Which of these 10 crystals that contain lanthanum has a band gap of 2.06 eV, give or take 0.10 eV? One candidate at a time, r2SCAN+rVV10 calculations in VASP 6.6.1 answer that. The crystal structures had been relaxed with r2SCAN before these calculations.

Already known for every crystal is the mean atomic mass, given in the table below.

```
candidate   structure  mean atomic mass (u)
LaScAl2O6       P-3m1                  33.4
CsLaNb2O7      P4/mmm                  51.8
KLaHfTiO6       F-43m                  50.0
La2Pt2SiGe       Imm2                 128.1
La2Bi          I4/mmm                 162.3
La2YTi3O9      P4/mmm                  43.6
La2MnNiO6       Fm-3m                  48.7
Sr2LaNbO6      P4/mmm                  50.3
LaPt3B         P6/mmm                 147.0
LaCuSeO        P4/nmm                  74.4
```

Going by earlier results for crystals that contain lanthanum, those with a higher mean atomic mass mostly have a smaller band gap. This guides which one to try.

The first candidate is KLaHfTiO6, and its band gap comes out as 2.83 eV. Since the result is above the target, I picked LaCuSeO, with a higher mean atomic mass of 74.4 u, and got 1.86 eV. That is too low, so a crystal with a lower mean atomic mass comes next: CsLaNb2O7, whose mean atomic mass is 51.8 u. It gives 2.02 eV. Close enough: this is the crystal that was wanted.